Target: a lattice parameter a of 5.73 Å for SiS2 (I-42d), with a tolerance of 0.02 Å. We vary the share of S replaced by Se and calculate each case with PBEsol in VASP 6.6.1. The settings we can actually compute are 0, 25, 75 and 100 %, and no others.

The first calculation is at 25 %, and it gives 5.58 Å.

Too low, and with a single point the direction is unclear. A second run at 75 % gives 5.73 Å.

This is close enough to 5.73 Å, within the tolerance. The search ends after two runs.